Which of 10 films that contain potassium had an ionisation energy of 4.276 eV, within 0.100 eV? To find out, we calculated the ionisation energy of one candidate at a time, using LDA in CP2K 2026.2.

We began by looking up the band gap of each candidate, which earlier calculations had already provided. These values are collected here.

```
candidate        crystal structure                    film  band gap (eV)
KCl(001)                 rock salt                   9.3 Å            5.0
K3Se2Cl3O7(010)                  –  8 Å, Se at the surface            2.3
KScO2(11-20)                  R-3m                   6.4 Å            2.9
KClO4(001)                       –   7 Å, O at the surface            5.4
CsKO(110)             half-Heusler                   4.7 Å            1.0
KSClO3(001)                      –   7 Å, S at the surface            2.2
K3S2Cl3O7(010)                   –   8 Å, S at the surface            3.3
KI(001)                          –   8 Å, K at the surface            3.6
KClO3(010)                       –   8 Å, O at the surface            4.8
KLaTi2O6(100)                I-42m                  10.9 Å            2.4
```

Our choice was guided by earlier results for films that contain potassium. In those, a larger band gap had mostly come with a higher ionisation energy.

1. Our first calculation was for CsKO(110), which gave 2.437 eV.
2. Since the value was too low, the next candidate needed a larger band gap. We took KScO2(11-20) (2.9 eV), which gave 4.275 eV.

Since this matched the target of 4.276 eV closely enough, we had found the crystal we wanted.